Runs with PBE+D3(BJ) in GPAW were made to find the biaxial strain in the (0001) plane at which HfS2 (CdI2 type) had a band gap of 0.46 eV, within 0.02 eV. The set of settings at which runs could be made was restricted to -3.6, -2.4, -1.2 and 0 %.

Starting at 0 %, the calculated value was 0.83 eV.
A value that was too high came from the first run, which had used the setting at the end of the range. The search therefore continued with −2.4 % on the only side left, and this run gave 0.66 eV.
Since the last step had not gone far enough, the next run went on to −3.6 %. It gave 0.45 eV.
The result lay close enough to the target of 0.46 eV, so the search stopped here.
An interpolation between the runs placed the exact value of 0.46 eV at about −3.54 %.

For reference, the runs described above are listed below in the order in which they were made.

| strain (%) | band gap (eV) |
|---|---|
| 0 | 0.83 |
| −2.4 | 0.66 |
| −3.6 | 0.45 |